Which of 10 crystals that contain titanium has a maximum zone-centre phonon frequency without LO shift of 301 cm⁻¹, within 20 cm⁻¹? We calculate the maximum zone-centre phonon frequency without LO shift for one candidate at a time, using SevenNet-0 in SevenNet 0.13.0. The table below lists the mean nearest-neighbour distance of each candidate. These values come from earlier calculations.

\begin{tabular}{lrr}
\hline
candidate & structure & mean nearest-neighbour distance (Å) \\
\hline
TiRhAs & half-Heusler & 2.563 \\
TiNbCu2 & P-6m2 & 2.717 \\
HfTiO4 & P-4m2 & 1.994 \\
CsYTi2O6 & P4/mmm & 2.120 \\
KZr2TiO6 & Amm2 & 2.108 \\
TiNb2CN2 & P-6m2 & 2.215 \\
HfTi2MoO8 & Cmm2 & 1.979 \\
TiZnCu2Se4 & I-42m & 2.444 \\
TiNbCN & P3m1 & 2.198 \\
TiMoN & R3m & 2.053 \\
\hline
\end{tabular}

Among crystals that contain titanium, a larger mean nearest-neighbour distance mostly goes with a lower maximum zone-centre phonon frequency without LO shift. This is known from earlier results. It guided my choice. For TiNbCN, the first candidate, we get 608 cm⁻¹. Since the result is too high, we look for a larger mean nearest-neighbour distance. TiRhAs has 2.563 Å. Its result is 198 cm⁻¹. Fitting a straight line to the last two results, we expect the target at a mean nearest-neighbour distance of about 2.471 Å. The best match left is TiZnCu2Se4, with 2.444 Å. This gives 290 cm⁻¹. The value is close enough to 301 cm⁻¹. This crystal is the answer.